The search varies the pressure until the volume per atom of FeS2 (Pnnm) matches 12.9 Å³ within 0.1 Å³, using PET-OMAD-S in UPET. Only the settings 0, 5, 10 and 15 GPa are available for this search.

The search begins at 5 GPa, which yields 12.6 Å³. The current value is too low. It is known that pressure lowers the volume per atom. This points the search to 0 GPa, and the run there gives 13.0 Å³. This lies within the tolerance, so the search stops here.